Tuning the mean nearest-neighbour distance of Ti8Mo4CN3 (P-3m1) through the pressure

The task is to find the pressure at which Ti8Mo4CN3 (P-3m1) has a mean nearest-neighbour distance of 2.2264 Å, within 0.0020 Å. Calculations with PBEsol, run in the unnamed code, provide the answer. The available runs cover 0, 4, 8, 12 and 16 GPa and nothing in between.

We start at 8 GPa and obtain 2.2376 Å. The value so far is too high. Since pressure usually brings the atoms closer together, the next setting to try is 12 GPa, which gives 2.2267 Å. With the target reached within the tolerance, no further runs are needed. In total the search took two runs.